Determination of the pressure at which LuYAl2O6 (R32) reaches a target density

Objective: find the pressure at which the density of LuYAl2O6 (R32) reaches 6.85 g/cm³ within 0.01 g/cm³. Each run is a MACE-MPA-0 calculation in MACE 0.3.16. Runs are available only at the following settings: 0, 1.5, 3 and 6 GPa.

The initial calculation at 6 GPa yields 6.95 g/cm³. As pressure raises the density, a value that is too high indicates on which side to continue. The next run uses 1.5 GPa and yields 6.80 g/cm³. A straight line through the last two runs reaches the target at about 3.0 GPa. The nearest available setting is 3 GPa, which gives 6.85 g/cm³. This meets the target within the tolerance, which concludes the search.

Runs, in chronological order:

```
pressure (GPa)  density (g/cm³)
6                          6.95
1.5                        6.80
3                          6.85
```